Runs with HSE06 in the unnamed plane-wave code are to find the strain along [100] under uniaxial stress at which the volume per atom of Ni8W (I4/mmm) is 10.96 Å³, within 0.01 Å³. Runs are possible only at -2.4, -1.2, 0, +1.2 and +2.4 %.

The first setting, 0 %, gives 10.92 Å³. The result so far is too low, and stretching a crystal usually gives it more volume. +2.4 % is therefore next and gives 11.01 Å³. A straight line through the last two runs reaches the target near +1.1 %. The nearest available setting is +1.2 %, which gives 10.96 Å³. This lies within tolerance. No further runs are needed.